At what biaxial strain in the (0001) plane does the strain normal to the plane of AlAgS2 (P3m1) reach -1.484 %, within 0.200 %? We answer this with PBEsol calculations in VASP 6.6.1. Runs are limited to -3, -1.5, +1.5 and +3 %, and no intermediate settings are available.

The first run, at -3 %, gives 1.751 %. So far the value is too high. It is known that a crystal that is stretched in a plane usually gets thinner across it. The search therefore moves to +1.5 %, which gives -0.891 %.

Drawing a straight line through the two most recent points gives about +2.5 % for the target. The closest setting we can use is +3 %, and it yields -1.811 %. Between the neighbouring settings +1.5 % and +3 % the result passes the target of -1.484 %, but neither of them falls within the tolerance. Of the two, +3 % comes closest, with -1.811 %. Interpolating linearly, the target would be reached at about +2.5 %.